Share of Se replaced by Te required for a given ionisation energy in Sb2Se3 (single layer)

Target: ionisation energy of Sb2Se3 (single layer) equal to 5.00 eV, within 0.01 eV. The share of Se replaced by Te needed is found from PBEsol calculations in VASP 6.6.1. The available settings are limited to 0, 33.3, 66.7 and 100 %.

Starting at 100 %, a value of 4.85 eV is found. Since the first run, at the outermost setting, came out too low, the search is confined to the settings on one side of it. The next run, at 66.7 %, gave 5.00 eV. This falls within the tolerance, so no further settings were tried.